Among 11 crystals of space group F-43m that contain tungsten, a crystal with a Fermi velocity of 4.688 ×10⁵ m/s, within 0.200 ×10⁵ m/s, was sought. Candidates were calculated one after another using PBEsol in the unnamed plane-wave code.

Earlier calculations had already given mean nearest-neighbour distance for every candidate. These values are listed below.

| candidate | mean nearest-neighbour distance (Å) |
|---|---|
| TiNiRuW | 2.6194 |
| NbNiWMo | 2.6801 |
| NbWMo2 | 2.7423 |
| TaNbRuW | 2.7401 |
| TaWMo2 | 2.7437 |
| TiAlIrW | 2.6632 |
| TaIrWMo | 2.7274 |
| TaW2Mo | 2.7480 |
| Ti2TaW | 2.7694 |
| AlCuWMo | 2.6545 |
| TiTaRuW | 2.7075 |

For crystals of space group F-43m that contain tungsten, earlier results indicated that Fermi velocity mostly rose with mean nearest-neighbour distance, with a larger mean nearest-neighbour distance giving a higher Fermi velocity. Candidates were chosen accordingly.

TaW2Mo was calculated first and gave 7.617 ×10⁵ m/s. The result was above the target, so the next candidate had a smaller mean nearest-neighbour distance. This was NbNiWMo (2.6801 Å), which gave 2.638 ×10⁵ m/s. The last two results, joined by a straight line, suggested a mean nearest-neighbour distance of about 2.7081 Å. The next run was therefore for TiTaRuW, at 2.7075 Å, and gave 4.725 ×10⁵ m/s. The tolerance was met with this crystal, and the search ended.